The aim is to find, among 13 crystals of space group Pm that contain antimony, one whose mean nearest-neighbour distance comes to 3.171 Å, within 0.020 Å. I ran PET-OMat-S in UPET for one candidate at a time. Each candidate is listed below with its mean atomic mass, known in advance.

| candidate | mean atomic mass (u) |
|---|---|
| Ga5InSbAs2P3 | 69.0 |
| AlGaSbP | 62.4 |
| GaInSbAs | 95.3 |
| AlGa4In3Sb8 | 101.5 |
| GaIn3SbN3 | 72.2 |
| Al3In3SbAs2P3 | 65.8 |
| Al6Sb5P | 66.8 |
| Ga6Sb3As2P | 80.4 |
| Ga3In3SbP5 | 69.2 |
| GaInSbN | 80.1 |
| CsBaSb4 | 126.2 |
| Al2Ga2Sb2AsP | 67.9 |
| GaInSbP | 84.3 |

In my earlier results for crystals of space group Pm that contain antimony, those with a higher mean atomic mass mostly also have a larger mean nearest-neighbour distance. I used this to guide the choice, but only within crystals of space group Pm that contain antimony.

1. For the first candidate, GaInSbAs, I obtained 2.612 Å.
2. The value lies below the target, so I went on to CsBaSb4, whose mean atomic mass is higher (126.2 u). It gave 3.181 Å.

That matches the target of 3.171 Å within the tolerance, which makes this crystal the one sought. The search took two runs.